Among 13 crystals that contain oxygen, the aim was to find one with an elastic constant C11 of 241 GPa, within 10 GPa. Each candidate was calculated separately with MACE-MPA-0 in MACE 0.3.16. From earlier calculations, the formation energy of every candidate was already known. These values are listed below.

```
candidate	formation energy (eV/atom)
Ti4In2CO (P-3m1)	-1.0412
TaPb2BiO6 (R-3)	-1.8999
HfCdCu2O4 (P-3m1)	-1.5659
Ti2ZnCuO6 (R3)	-2.3018
DyGaO3 (R3c)	-2.8347
Ba3CaAs2O (P4/mmm)	-1.3202
Sr2TiBiO6 (P4/mmm)	-2.5199
Zn4SiGeO8 (I-4)	-1.9362
Mg3Cu4O7 (R3m)	-1.4806
Ba3ZrNb2O9 (P-3m1)	-3.0510
Cs3NbO8 (I-42m)	-1.5368
CsLaTa2O6 (Fm-3m)	-2.7324
Zr2HfSiO8 (R-3m)	-3.0836
```

Earlier results showed a trend for crystals that contain oxygen: those with a higher formation energy mostly had a lower elastic constant C11. This guided which candidate was tried.

1. For the first candidate, Ti4In2CO, the elastic constant C11 was 212 GPa.
2. Since the result was below the target, I moved to a lower formation energy and took Ba3CaAs2O (-1.3202 eV/atom). This gave 41 GPa.
3. For Ba3CaAs2O, the result went the wrong way, against the rule of thumb. The formation energy was therefore not the whole story, and the search continued. Because the result was too low, the search turned to a lower formation energy. DyGaO3, with a formation energy of -2.8347 eV/atom, gave 281 GPa.
4. The last two results, joined by a straight line, pointed to a formation energy of about -2.5823 eV/atom. The next candidate was therefore Sr2TiBiO6, with -2.5199 eV/atom, and it gave 255 GPa.
5. A straight line through the last two results put the target at a formation energy of about -2.3504 eV/atom. Of the remaining candidates, Ti2ZnCuO6 came closest, with -2.3018 eV/atom, and it gave 233 GPa.

This was the crystal that was being looked for, so the search ended.